We seek the strain along [11-20] under uniaxial stress at which ZnS (P6_3mc) has a uniaxial stress of -2.276 GPa, within 0.400 GPa. The answer comes from Stillinger-Weber calculations in LAMMPS 22 Jul 2025. We can compute results at -3, -1.5, +1.5 and +3 %, and at no other setting.

At -3 %, the first run yields -3.093 GPa. The value so far is too low. It is known that more stretching needs more tensile stress. The next run therefore used +1.5 % and gave 0.912 GPa.

A linear estimate from the last two runs points to about -2.1 %. We run the closest setting, -1.5 %, and get -1.188 GPa. The search stops here with no match. The results for -3 % and -1.5 % enclose the target of -2.276 GPa, but neither is close enough. Of the two, -3 % is closer, with -3.093 GPa. A linear estimate puts the target at about -2.4 %.